The question is simple to state: what biaxial strain in the (0001) plane gives Ti3Nb3Al2C4 (P-3m1) a density of 5.46 g/cm³, to within 0.01 g/cm³? Calculations with MACE-MPA-0 in MACE 0.3.16 provide the answer. I can only run the calculation at the following settings: 0, +1, +2 and +3 %.

I start with a run at 0 % and obtain 5.53 g/cm³. My result is too high at this point. Since stretching a crystal usually lowers its density, the next setting should be +2 %. It gives 5.39 g/cm³. The linear estimate from the last two runs puts the target at about +1.0 %. The nearest setting I can use is +1 %, and there I get 5.46 g/cm³. This result lies within the tolerance of the target value, so no further run is needed.